### Crystals that contain sulfur: selection by minimum direct gap

Goal: among 10 crystals that contain sulfur, find one with a minimum direct gap of 3.0 eV, within 0.1 eV. Minimum direct gap is calculated one candidate at a time with mBJ in VASP 6.6.1. Structures were relaxed beforehand with PBEsol. Candidates with their known mean atomic mass:

```json
[
  {"candidate": "ZnCd7S8", "structure": "P3m1", "mean atomic mass (u)": 69.30},
  {"candidate": "ZnHgSeS", "structure": "P3m1", "mean atomic mass (u)": 94.25},
  {"candidate": "LiAg3S2", "structure": "Ibam", "mean atomic mass (u)": 65.78},
  {"candidate": "Au2S3", "structure": "Fdd2", "mean atomic mass (u)": 98.02},
  {"candidate": "Li2YBiS4", "structure": "C2/m", "mean atomic mass (u)": 55.00},
  {"candidate": "MgCdSeS", "structure": "R3m", "mean atomic mass (u)": 61.94},
  {"candidate": "KBiS2", "structure": "R-3m", "mean atomic mass (u)": 78.05},
  {"candidate": "MgPbSeS", "structure": "R3m", "mean atomic mass (u)": 85.63},
  {"candidate": "ZnCdSeS", "structure": "P3m1", "mean atomic mass (u)": 72.21},
  {"candidate": "Al2Ga2Bi2S9", "structure": "Pbam", "mean atomic mass (u)": 59.99}
]
```

For crystals that contain sulfur, a higher mean atomic mass has mostly gone with a smaller minimum direct gap in earlier results. That trend steers the selection.

Run 1, ZnHgSeS: 1.0 eV.

The result is below target, so Li2YBiS4, with a lower mean atomic mass of 55.00 u, is next. It gives 3.0 eV.

This crystal meets the target within tolerance. The search stops here.